**Density across crystals of space group P3m1 that contain carbon: search for a target value**

Which of 11 crystals of space group P3m1 that contain carbon has a density of 4.11 g/cm³, within 0.40 g/cm³? The density is calculated with SevenNet-l3i5 in SevenNet 0.13.0, one candidate at a time. Each candidate's mean atomic mass is known in advance and listed below.

```json
[
  {"candidate": "NbCr2Al2MoC2", "mean atomic mass (u)": 46},
  {"candidate": "TaCr2MoCN3", "mean atomic mass (u)": 54},
  {"candidate": "RuW3CN3", "mean atomic mass (u)": 88},
  {"candidate": "Si2GeC3", "mean atomic mass (u)": 27},
  {"candidate": "ZrSiC2", "mean atomic mass (u)": 36},
  {"candidate": "VMoC", "mean atomic mass (u)": 53},
  {"candidate": "Zr2HfSiC4", "mean atomic mass (u)": 55},
  {"candidate": "NbCrC", "mean atomic mass (u)": 52},
  {"candidate": "TiGeC2", "mean atomic mass (u)": 36},
  {"candidate": "HfTa3C2N2", "mean atomic mass (u)": 97},
  {"candidate": "TiTa2Nb5C4", "mean atomic mass (u)": 77}
]
```

The choice is guided by earlier results for crystals of space group P3m1 that contain carbon: where the mean atomic mass is higher, the density is mostly higher too.

1. First up: TiTa2Nb5C4, with a density of 9.03 g/cm³.
2. That is too high, so a crystal with a lower mean atomic mass is next: NbCr2Al2MoC2, whose mean atomic mass is 46 u. It gives 6.01 g/cm³.
3. Since the result exceeds the target, TiGeC2 follows, with a lower mean atomic mass of 36 u, and yields 4.69 g/cm³.
4. Too high. Turning to a lower mean atomic mass, the next candidate is Si2GeC3 (27 u), which gives 3.96 g/cm³.

With a result matching 4.11 g/cm³, this crystal is the one looked for. It took four runs.